We looked for a crystal with a density of 5.37 g/cm³, give or take 0.20 g/cm³, among 14 crystals of space group P4/nmm. Candidates were calculated one by one with PET-OMAD-S+D3(BJ) in UPET. Here is the mean atomic mass of every candidate, known beforehand:

| candidate | mean atomic mass (u) |
|---|---|
| CaBiS2F | 66.4 |
| LaIO | 93.9 |
| Na2BrCl | 40.3 |
| BaBrF | 78.7 |
| BaHI | 88.4 |
| ZrSiSe | 66.1 |
| SrClF | 47.4 |
| BaIF | 94.4 |
| BaClF | 63.9 |
| NaHS | 18.7 |
| LiHO | 8.0 |
| CaClF | 31.5 |
| ZrSiTe | 82.3 |
| LaOF | 58.0 |

Since earlier results for crystals of space group P4/nmm show a higher mean atomic mass mostly going with a higher density, the search follows that pattern when choosing candidates.

We start with BaClF, which gives 4.84 g/cm³.

Since that is too low, we pick CaBiS2F, whose mean atomic mass is higher at 66.4 u. Its result is 5.47 g/cm³.

So this is the crystal we were looking for.